### Setting the mean nearest-neighbour distance of PbS (rock salt) by varying the share of Pb replaced by Mg

The question is which share of Pb replaced by Mg gives PbS (rock salt) a mean nearest-neighbour distance of 2.9231 Å, with a tolerance of 0.0200 Å. r2SCAN calculations in GPAW settle it. The available settings are 0, 25, 50, 75 and 100 %. No other setting can be run.

The first run, at 100 %, gives 2.6019 Å. The opening run, at the extreme setting, gave a value below the target. That leaves settings on a single side, and 50 % came next, with a result of 2.8333 Å. Drawing a straight line through the last two results puts the target near 31 %. The run at 25 %, the nearest setting, gives 2.9171 Å. That result is within the tolerance, and the search stops after three runs.